### Screening crystals that contain copper for a given value of minimum direct gap

The minimum direct gap of 12 crystals that contain copper is calculated one by one with WC in GPAW until one comes within 0.05 eV of 1.52 eV.

Earlier calculations give the following volume per atom for each of the candidates.

```
candidate,structure,volume per atom (Å³)
Na2Cu2TeSe,P4mm,20.420
CdCu2SiSe4,I-42m,22.047
CuI,wurtzite,26.684
InCuO2,R-3m,13.664
AlCu2BSe4,I-4,18.977
Cu2O,Pn-3m,12.777
Cu2CN2,I4/mmm,12.010
GaCuO2,P6_3/mmc,11.156
InCu2BSe4,I-4,20.235
GaCu2BSe4,I-4,19.110
Cu3P,ReO3 type,20.401
CdCuAgSiSe4,I-4,23.450
```

Since earlier results for crystals that contain copper show that those with a larger volume per atom mostly have a smaller minimum direct gap, the volume per atom of each candidate offered a guide to where its minimum direct gap would lie.

For the first candidate, AlCu2BSe4, the calculated minimum direct gap is 1.34 eV.

This is below the target, and InCuO2 is chosen next for its smaller volume per atom of 13.664 Å³. It yields 0.74 eV.

The rule of thumb does not hold for InCuO2, whose result moved away from the target. Other factors besides the volume per atom play a part, and the search goes on. With the value too low, a candidate with a smaller volume per atom follows. GaCuO2, whose volume per atom is 11.156 Å³, gives 1.53 eV.

This matches the target of 1.52 eV, so the search stops with this crystal.